A volume per atom of 9.359 Å³, within 0.006 Å³, is targeted for SiGe3O8 (P2/m) by varying the strain along [001] under uniaxial stress. All runs were made in VASP with PBE. It should be kept in mind that calculations are possible at -1.6, -0.8, 0, +0.8 and +1.6 % and at no other settings.

At 0 %, a value of 9.309 Å³ is obtained. The value so far is too low. Since stretching a crystal usually gives it more volume, the next run uses +1.6 %, which gives 9.371 Å³. The target is bracketed by 0 % and +1.6 %. At +0.8 %, which lies between them, 9.339 Å³ is obtained. The closest result is 9.371 Å³, obtained with +1.6 %, and it is still outside the tolerance. The target of 9.359 Å³ lies between the results for +0.8 % and +1.6 %, which are neighbouring settings, so no further setting can be tried. Linear interpolation gives about +1.30 % as the point where the target would be reached.

All runs described above are listed below in the order in which they were carried out.

```
strain (%)	volume per atom (Å³)
0	9.309
1.6	9.371
0.8	9.339
```